### Distance to the site's neighbours of GaInSb2 (C2) as a function of share of Sb replaced by Se

Which share of Sb replaced by Se gives GaInSb2 (C2) a distance to the site's neighbours of 2.6926 Å, within 0.0010 Å? This is found by calculation, with PET-MAD-S 1.6+D3(BJ) in UPET. Runs are possible only at 0, 5.56, 8.33 and 16.67 %.

The search begins at 8.33 %, which gives 2.6966 Å.
Too high. The direction is not yet known, so a second run is made at 16.67 %. It gives 2.6899 Å.
Closest result: 16.67 %, at 2.6899 Å. It is still outside the tolerance. The target of 2.6926 Å falls between the results for the neighbouring settings 8.33 % and 16.67 %, and a straight line between them reaches it at about 13.3 %. No setting fits.